## Finding among crystals that contain cobalt a crystal with a given formation energy

The target is a formation energy of −0.366 eV/atom, within 0.020 eV/atom, and the candidates are 12 crystals that contain cobalt. Calculations with PET-OMat-S in UPET 0.3.1 are run for one candidate after another. Earlier calculations provide the mean nearest-neighbour distance for every candidate, as shown in the following table.

\begin{tabular}{lrr}
\hline
candidate & structure & mean nearest-neighbour distance (Å) \\
\hline
Fe2CoNi & I4/mmm & 2.485 \\
Fe3Co5Pt8 & Amm2 & 2.637 \\
NbCo6Mo & P4/mmm & 2.526 \\
CoIr2Ru3 & P-3m1 & 2.639 \\
Al3CoNiAg & P3m1 & 2.496 \\
CoCuAg2 & R3m & 2.631 \\
CoRh3Ru2 & P3m1 & 2.625 \\
Al3FeCo4 & Im-3m & 2.466 \\
Al2CoCu & P2\_1 & 2.417 \\
TiAl4CoNi2 & Pm & 2.429 \\
Co8As3P & Pm & 2.261 \\
Fe5Co3Pt2 & P4/mmm & 2.521 \\
\hline
\end{tabular}

The choice of candidates is guided by earlier results for crystals that contain cobalt: there, a larger mean nearest-neighbour distance mostly comes with a higher formation energy. The first crystal to be calculated is Fe3Co5Pt8, and the result is −0.147 eV/atom. Because the value is too high, the search turns to Fe5Co3Pt2, which has a smaller mean nearest-neighbour distance (2.521 Å). The calculation gives −0.111 eV/atom. Contrary to the rule of thumb, Fe5Co3Pt2 lies further from the target than the previous candidate. This shows that the mean nearest-neighbour distance is not the only factor, and the search goes on. Since the value is too high, a candidate with a smaller mean nearest-neighbour distance is chosen next. This is Al2CoCu, whose mean nearest-neighbour distance is 2.417 Å, and its result is −0.371 eV/atom. This value matches −0.366 eV/atom within the tolerance, so this crystal is the one that was looked for.